Target: a Debye temperature of 266.6 K for PbS (rock salt), within 10.0 K. Setting: share of Pb replaced by Mg. Method: PBEsol in VASP 6.6.1. Runs can be done only at 0, 25, 50, 75 and 100 %, and at no other settings.

The search opens with a run at 75 %. The result is 387.7 K.

This is too high, and the right direction is not yet known. At 25 %, the second run gives 260.7 K. That falls within tolerance, which finishes the search in two runs.